# Matching a desired density among crystals that contain tin

Among 11 crystals that contain tin, the search looks for one whose density comes to 4.2 g/cm³, give or take 0.1 g/cm³, calculating candidates one by one with PBE in VASP.

The following table gives the known mean atomic mass for every candidate.

| candidate | mean atomic mass (u) |
|---|---|
| Ag4Sn (Pm-3m) | 110.04 |
| TiSn (rock salt) | 83.29 |
| GeSn3Se (R3m) | 101.55 |
| Sn5As3 (Pm-3m) | 102.29 |
| Sn2H3Br (P4mm) | 53.39 |
| SnC2 (Pn-3m) | 47.58 |
| SnO2 (R-3m) | 50.24 |
| GaSn4S3 (P4/mmm) | 80.09 |
| GeSnTe3 (P3m1) | 114.83 |
| Li6Sn (Im-3m) | 22.91 |
| SnAs2 (fluorite) | 89.52 |

For crystals that contain tin, previous calculations show that those with a higher mean atomic mass usually also have a higher density, and the search makes use of this trend.

The calculation begins with GaSn4S3 and returns 5.4 g/cm³.

Since the value is above the target, the search moves to a crystal with a lower mean atomic mass, namely Sn2H3Br (53.39 u), which gives 5.2 g/cm³.

Being too high, the result points towards a lower mean atomic mass, so Li6Sn is tried next. Its mean atomic mass is 22.91 u, and it yields 1.7 g/cm³.

A linear estimate places the target at a mean atomic mass of around 44.68 u, so the next candidate is SnC2, whose mean atomic mass is 47.58 u. It gives 4.2 g/cm³.

With that, the target of 4.2 g/cm³ is met within the tolerance, and the search has found its crystal after four runs.